For GaIn2As3 (Imm2), we look for the biaxial strain in the (001) plane that gives a mean nearest-neighbour distance of 2.548 Å within 0.001 Å. The mean nearest-neighbour distance is calculated with PBE, using VASP 6.6.1. For this question, the set of allowed settings is fixed: -1, 0, +1 and +2 %.

The first setting tried is +1 %, which gives 2.565 Å. At this point the result is too high. It is known that stretching a crystal usually moves its atoms apart. Applying this, the next setting is -1 %, and the run gives 2.548 Å. This meets the target: at -1 %, the result is 2.548 Å.